## Hf3Ge2 (P4/mbm): adjusting strain along [110] under uniaxial stress to reach a required volume per atom

In this example, runs with PET-MAD-S 1.6 in UPET 0.3.1 are made at different settings of strain along [110] under uniaxial stress until the volume per atom of Hf3Ge2 (P4/mbm) lies within 0.01 Å³ of 18.92 Å³. The admissible settings are 0, +1.2, +2.4 and +3.6 %, and no values between them are computed.

At 0 %, the starting point, the result is 18.66 Å³. The value so far is too low. Since stretching a crystal usually gives it more volume, the next setting is +2.4 %, which gives 18.83 Å³. A straight line through the last two points puts the target near +3.7 %. We run at +3.6 %, the nearest available setting, and obtain 18.92 Å³. The target is reached within the tolerance after three runs, and the search ends here.